Task: pick out, from 12 magnesium-doped crystals that contain oxygen, one with a change in volume per atom of 0.5 % (within 0.1 %). The change in volume per atom comes from PET-OMat-S+D3(BJ) runs in UPET, one crystal per run. Earlier calculations give the distance to the site's neighbours of each candidate. They are listed below.

| candidate | crystal structure | defect | mean distance to neighbours (Å) |
|---|---|---|---|
| Al2GaInO6 | R3 | Mg-doped, cell of 40 atoms | 2.127 |
| AlGaO3 | R3c | Mg-doped, cell of 40 atoms | 2.080 |
| LiAlO2 | P4_12_12 | Mg-doped, cell of 32 atoms | 1.988 |
| LaAuO2 | P6_3/mmc | Mg-doped, cell of 32 atoms | 2.242 |
| La2AlFeO6 | R-3 | Mg-doped, cell of 40 atoms | 2.029 |
| LiVPO5 | Pnma | Mg-doped, cell of 32 atoms | 2.086 |
| LiTaO3 | R3c | Mg-doped, cell of 40 atoms | 2.093 |
| Al3InO6 | R3 | Mg-doped, cell of 40 atoms | 2.118 |
| ScIn3O6 | R3 | Mg-doped, cell of 40 atoms | 2.145 |
| ZnCoO3 | R-3 | Mg-doped, cell of 40 atoms | 2.013 |
| Al4GeO8 | C2/m | Mg-doped, cell of 26 atoms | 2.048 |
| ZnGeO3 | R-3 | Mg-doped, cell of 40 atoms | 2.036 |

For magnesium-doped crystals that contain oxygen, earlier results link distance to the site's neighbours and change in volume per atom. Where the distance to the site's neighbours is larger, the change in volume per atom is mostly smaller. That steers the search.

1. Mg-doped LiAlO2 comes first. Its change in volume per atom is 2.3 %.
2. A larger distance to the site's neighbours should bring the value down. So we try Mg-doped AlGaO3, at 2.080 Å. The result is 0.5 %.

This crystal meets the target of 0.5 %. The search is complete.